The search covers 8 crystals of space group R32, with the goal of a density of 2.524 g/cm³ within 0.200 g/cm³. One candidate at a time is calculated with SevenNet-l3i5, run in SevenNet 0.13.0. The table below gives the known mean atomic mass of every candidate.

| candidate | mean atomic mass (u) |
|---|---|
| KCuBi2O6 | 61.66 |
| Mg5Ge | 32.36 |
| NbCrWN3 | 61.79 |
| RbCd2BO3F2 | 45.23 |
| CrAlWN3 | 50.81 |
| RbZn2BO3F2 | 34.78 |
| BaTi3O6 | 37.69 |
| RbHg2BO3F2 | 64.83 |

The search is guided by a trend seen in earlier results for crystals of space group R32, where a higher mean atomic mass mostly comes with a higher density.

We begin with CrAlWN3, for which the calculation gives 9.100 g/cm³. To bring the value down toward the target, we move to a lower mean atomic mass with Mg5Ge, whose mean atomic mass is 32.36 u. Its result is 2.487 g/cm³. That value is close enough to the target of 2.524 g/cm³, so this crystal is the one sought.